Which of 10 crystals of space group P-6m2 has a longitudinal speed of sound of 6.9 km/s, within 0.2 km/s? We calculated the longitudinal speed of sound with PET-MAD-S 1.6 in UPET, one candidate at a time. Earlier calculations provide the mean nearest-neighbour distance for all candidates, as summarised below.

| candidate | mean nearest-neighbour distance (Å) |
|---|---|
| Ta4NbP5 | 2.53 |
| VWN2 | 2.12 |
| Rh9Mo | 2.68 |
| Cs4PCl | 3.53 |
| Sc2TaNbN4 | 2.20 |
| NbVCN | 2.04 |
| W2MoN3 | 2.17 |
| TaMo2CN2 | 2.20 |
| CuAg2Sn | 2.77 |
| SiGe | 2.38 |

Among crystals of space group P-6m2, a larger mean nearest-neighbour distance has mostly been found together with a lower longitudinal speed of sound in earlier results, and the selection of candidates was guided accordingly. The first candidate, Ta4NbP5, gives a longitudinal speed of sound of 5.5 km/s. To raise the result, we selected a crystal with a smaller mean nearest-neighbour distance: W2MoN3, at 2.17 Å. Its calculation yields 5.9 km/s. With the value below the target, the search moved to NbVCN, a crystal with a smaller mean nearest-neighbour distance (2.04 Å), which gives 7.5 km/s. Linear estimation from the two most recent results points to a mean nearest-neighbour distance of about 2.09 Å. Among the remaining crystals, VWN2, with 2.12 Å, is closest and gave 6.9 km/s. With the tolerance met, this crystal is identified as the one sought.